We have 9 crystals of four elements, and we want the one whose net spin moment per atom comes to 0.741 μB, give or take 0.020 μB. Each candidate gets its own r2SCAN calculation in VASP. One thing to keep in mind is that the structures were relaxed with PBEsol before these calculations were done. The table below lists the density of states near the Fermi level for each candidate, taken from earlier calculations.

| candidate | structure | DOS within 0.2 eV of the Fermi level (states/eV per atom) |
|---|---|---|
| FeRuBi2O6 | R3 | 0.60 |
| DyZnPO | R-3m | 1.27 |
| Li2CoCuO4 | I-4m2 | 0.35 |
| CrAgTeSe | R3m | 0.43 |
| VPb2BiO6 | P4/mmm | 0.08 |
| Sr2RuSnO6 | C2/m | 0.43 |
| CaY2CrO6 | R-3 | 0.54 |
| ScInCo6N2 | P4/mmm | 0.31 |
| MnCo3Sn3Pb | R3 | 0.57 |

Earlier results for crystals of four elements show that those with a higher density of states near the Fermi level mostly have a larger net spin moment per atom, and we use this to guide the choice.

We start with ScInCo6N2, and its net spin moment per atom comes out as 0.680 μB. With the value below the target, CrAgTeSe is tried next for its higher density of states near the Fermi level of 0.43 states/eV per atom. The result is 0.750 μB. This result is close enough to 0.741 μB, which makes it the crystal we were after.